Searching among crystals of three elements for a crystal with a target maximum zone-centre phonon frequency without LO shift

Target: a maximum zone-centre phonon frequency without LO shift of 556.2 cm⁻¹, within 10.0 cm⁻¹, among 11 crystals of three elements. Method: r2SCAN in VASP, one candidate per run.

For each candidate, the table lists the mean nearest-neighbour distance obtained in earlier calculations.

| candidate | structure | mean nearest-neighbour distance (Å) |
|---|---|---|
| KCaF3 | cubic perovskite | 2.3934 |
| MgCdO2 | Pmmn | 2.1432 |
| Hf2CN | P4/mmm | 2.2846 |
| Lu2SeO2 | P-3m1 | 2.3455 |
| Cr3GaO | Pm-3m | 2.0642 |
| KAg2Sb | Heusler | 3.1305 |
| MnNi2Sb | Heusler | 2.6114 |
| Ni2CN | P4/mmm | 2.0120 |
| MgHgTe2 | I-42d | 2.8077 |
| GaIn2P3 | I-4m2 | 2.4693 |
| RbO3F | R3m | 1.8775 |

Among crystals of three elements, a larger mean nearest-neighbour distance has mostly gone together with a lower maximum zone-centre phonon frequency without LO shift in earlier results. The search uses this as a guide. Starting with MnNi2Sb, the calculated maximum zone-centre phonon frequency without LO shift is 204.1 cm⁻¹. Since the value is too low, the next crystal should have a smaller mean nearest-neighbour distance. The choice is Cr3GaO, at 2.0642 Å, and it yields 551.6 cm⁻¹. With this the search is complete. This crystal meets the target of 556.2 cm⁻¹ within the tolerance.